**Searching among crystals that contain sulfur for a chosen formation energy**

Among 13 crystals that contain sulfur, the task is to identify a crystal whose formation energy equals -0.77 eV/atom within 0.02 eV/atom. Each candidate in turn is calculated with AM05 in SIESTA.

For all candidates the mean atomic mass is available in advance, as shown below.

| candidate | mean atomic mass (u) |
|---|---|
| Cd3TeSeS (Cm) | 96.0 |
| ZnCd3S4 (Cm) | 66.4 |
| Bi2P2Te2S (P2/m) | 109.6 |
| Zn2HgS3 (P3m1) | 71.3 |
| MgSnS3 (Cm) | 47.8 |
| CuInS2 (I-42d) | 60.6 |
| TaInSeS (Pmc2_1) | 101.7 |
| LiAl5S8 (F-43m) | 28.5 |
| InCuSeS (P-4) | 72.3 |
| Na3SbS4 (I-43m) | 39.9 |
| LiInS (P4/mmm) | 51.3 |
| Pb4Te2SeS (C2/m) | 149.4 |
| HgS (zinc blende) | 116.3 |

Among crystals that contain sulfur, earlier results show that those with a higher mean atomic mass mostly also have a higher formation energy. This trend guided the choice of candidates.

As a starting point, Cd3TeSeS is calculated, giving a formation energy of -0.50 eV/atom. As this is above the target, the next candidate is CuInS2, whose mean atomic mass of 60.6 u is lower. Its calculation yields -0.46 eV/atom. With CuInS2, the result moved in the direction opposite to the one suggested by the mean atomic mass. The rule of thumb is thus only approximate, and the search proceeds. Since the result lies above the target, the next candidate should have a lower mean atomic mass. This is LiAl5S8, with 28.5 u, and its calculation gives -1.11 eV/atom. The last two results define a straight line that reaches the target at a mean atomic mass of about 45.3 u. Of the candidates not yet calculated, MgSnS3 (47.8 u) is closest, and its result is -0.64 eV/atom. A straight line through the last two results puts the target at a mean atomic mass of about 42.5 u. Of the remaining candidates, Na3SbS4 comes nearest, with 39.9 u, and it gives -0.77 eV/atom. The search is complete with Na3SbS4, which reaches -0.77 eV/atom and so meets the target of -0.77 eV/atom after five runs.